The task is to find, among 10 crystals of space group I-4 that contain oxygen, a crystal with a band gap of 3.7 eV. The tolerance is 0.1 eV. The calculations use PBEsol in the unnamed plane-wave code, one candidate at a time.

The table below gives the mean nearest-neighbour distance for each candidate. These values come from earlier calculations.

| candidate | mean nearest-neighbour distance (Å) |
|---|---|
| Mg4SiGeO8 | 1.78 |
| HfZn4SiO8 | 1.83 |
| ScPO4 | 1.61 |
| Hf2NbVO8 | 1.94 |
| MgZn4O5 | 1.97 |
| ScSbO4 | 1.88 |
| ScAsO4 | 1.73 |
| SrMgMoPbO6 | 2.07 |
| SrCaAu4O8 | 2.07 |
| ScBiO4 | 1.96 |

For crystals of space group I-4 that contain oxygen, earlier results link mean nearest-neighbour distance and band gap. When the mean nearest-neighbour distance is larger, the band gap is mostly smaller. This guides the search.

First, MgZn4O5 is calculated. Its band gap is 1.1 eV. The value lies below the target. So the next candidate should have a smaller mean nearest-neighbour distance. We take ScAsO4, whose mean nearest-neighbour distance is 1.73 Å. The result is 4.8 eV. The last two results define a straight line. That line reaches the target at a mean nearest-neighbour distance of about 1.80 Å. Of the candidates left, Mg4SiGeO8 is nearest (1.78 Å). It yields 3.8 eV. This is within the tolerance of the target. This crystal is the one we were looking for.